We calculate the volume per atom of AlAs (zinc blende) with PET-OMAD-S in UPET 0.3.1 at several values of the share of Al replaced by B until it equals 18.9 Å³ within 0.5 Å³. The available settings are 0, 25, 50, 75 and 100 %, and no others.

The run at 25 % comes out at 20.4 Å³.

The value exceeds the target. A second run at 0 %, to find the direction, gives 22.9 Å³.

Drawing a straight line through the last two results gives roughly 40 %. The closest setting, 50 %, yields 18.0 Å³.

The target 18.9 Å³ lies between the results for 25 % and 50 %, but neither is within the tolerance. Closest is 50 %, with 18.0 Å³. A straight line between the two reaches the target at about 41 %.